Tuning the lattice parameter c of TaNb3N4 (R-3m) by pressure

This search determines the pressure that gives TaNb3N4 (R-3m) a lattice parameter c of 32.04 Å within 0.01 Å. Each run is a MACE-MPA-0 calculation in MACE. Only the following settings can be computed: 0, 1.5, 3 and 4.5 GPa.

At 4.5 GPa, the first calculation gives 32.01 Å. The value so far is too low. Since pressure usually shortens the lattice parameters, the next setting is 3 GPa, which gives 32.04 Å. The result lies close enough to the target of 32.04 Å, so no further run is needed.